Finding the biaxial strain in the (001) plane that gives CoPdPt2Si2Ge2 (I4mm) a chosen mean nearest-neighbour distance

At what biaxial strain in the (001) plane does the mean nearest-neighbour distance of CoPdPt2Si2Ge2 (I4mm) reach 2.447 Å, within 0.001 Å? Calculations with revPBE in SIESTA 5.4.2 answer this. The choice of setting is limited to 0, +0.5, +1 and +1.5 %.

We start at 0 % and get 2.465 Å. The result is too high, and the first run sat at the edge of the range. So only one direction is left. Running +1 % gives 2.453 Å. By a linear estimate, the target lies at about +1.50 %. The closest available setting is +1.5 %, and it gives 2.446 Å. The target is 2.447 Å, and this result lies within the tolerance. We stop here.